We searched for the biaxial strain in the (001) plane that brings the strain normal to the plane of AlCoNi (Cm) to -1.64 % within 0.20 %, using PBE in VASP 6.6.1. The calculations are limited to -2, -1, +1 and +2 %.

First result: 1.05 %, at -1 %.

So far the result is too high, and a crystal that is stretched in a plane usually gets thinner across it. The search therefore moves to +2 %, with -1.75 %.

That is within tolerance, so no further run is needed. The search took two runs.

An interpolated setting of about +1.88 % would give exactly -1.64 %.